Searching crystals that contain gold for a target bulk modulus

We want a crystal among 14 crystals that contain gold whose bulk modulus is 33.3 GPa to within 5.0 GPa. Each candidate is calculated separately with MACE-MPA-0 in MACE.

From earlier calculations, the candidates have the following formation energies:

| candidate | structure | formation energy (eV/atom) |
|---|---|---|
| Au2GeO2 | C2/c | -0.50 |
| FeCo2Ni4Au | Pmm2 | 0.05 |
| Sr8Au5Pt3As8 | Amm2 | -0.97 |
| Ni2AuSn | P4/mmm | -0.09 |
| NbAu | P4/nmm | -0.07 |
| Cu2AuPdSn2 | I4mm | -0.18 |
| V8Au | I4/mmm | -0.02 |
| AgAu3Sn4 | Pmma | -0.13 |
| Ag3Au | Cu3Au type | -0.04 |
| Au6PdPt | P4/mmm | -0.02 |
| Al7GaAu4 | R3m | -0.41 |
| BaAuBi | P6_3/mmc | -0.80 |
| InAuSe2 | P3m1 | -0.28 |
| NiAuSnSb | P3m1 | -0.21 |

The choice follows a trend from earlier results for crystals that contain gold: where the formation energy is higher, the bulk modulus is mostly higher as well.

We begin with Cu2AuPdSn2. Its bulk modulus comes out as 89.2 GPa. This is too high, so the next candidate has a lower formation energy: Al7GaAu4, at -0.41 eV/atom. It gives 101.7 GPa. Al7GaAu4 goes against the rule of thumb, since its result lies further from the target. The formation energy alone does not decide the outcome. Since the value exceeds the target, we pick BaAuBi, with a lower formation energy of -0.80 eV/atom. Its result is 36.0 GPa. That matches the target of 33.3 GPa, and the search among the crystals stops here.